We look for the pressure at which FeNi (P4/mmm) has a volume per atom of 10.32 Å³, within 0.03 Å³. The runs use PBEsol in VASP. Calculations exist for 0, 5, 10 and 15 GPa and for no other settings.

We start at 0 GPa. The result is 10.75 Å³. So far the result is too high. We know that pressure lowers the volume per atom. This points to 10 GPa, which gives 10.30 Å³. The result meets the tolerance. We stop here.